Task: set the strain along [110] under uniaxial stress so that the transverse strain of B2AsN (P-4m2) is 0.69 %, within 0.06 %. Method: revTPSS. Program: VASP 6.6.1. The available settings are -3, -1.5, +1.5 and +3 %. No other setting can be run.

The search starts at +3 %. The result is −0.58 %. The value is too low. We know that a crystal that is stretched in one direction usually shrinks across it. So we move to −1.5 %. The result is 0.33 %. A linear estimate from the last two runs gives about −3.3 %. The run is made at −3 %, the nearest setting. Result: 0.68 %. This matches 0.69 % within the tolerance. The search stops after three runs.

The table gives every run in sequence.

```
strain (%)  transverse strain (%)
3                           −0.58
−1.5                         0.33
−3                           0.68
```